## Setting the pressure of BP (zinc blende) with the isotropic strain: a worked example

In this example we search for a value of the isotropic strain. At that value, the pressure of BP (zinc blende) should be −13.17 GPa, give or take 0.70 GPa. We use PBEsol in the unnamed code for every run. Keep in mind that only a few settings are available. They are -2.5, -2, +0.5, +2.5 and +3 %.

We begin at −2.5 %. The first run gives 14.84 GPa. The current value is too high. Here the physics helps, since compressing the lattice raises the pressure. The next setting is therefore −2 %. It gives 11.50 GPa. A straight line through the two latest points crosses the target at roughly +1.69 %. So we go to +2.5 %, the nearest setting. This gives −10.91 GPa. Let us use a straight line through the last two results. It suggests about +2.95 %. The closest setting we can run is +3 %. The result there is −12.69 GPa. We have hit the target within the tolerance. The search is over.